Runs with rev-vdW-DF2 in Quantum ESPRESSO 7.5 are used to find the pressure at which WMoTe4 (P-6m2) has a lattice parameter a of 3.532 Å, to within 0.003 Å. Calculations are available only at the following settings: 0, 1, 2 and 4 GPa.

At 0 GPa, the first run yields 3.550 Å.

The next run uses 1 GPa and gives 3.532 Å. This choice follows from the value so far being too high, since pressure usually shortens the lattice parameters.

This value is acceptable, being within the tolerance, and the search concludes with two runs in all.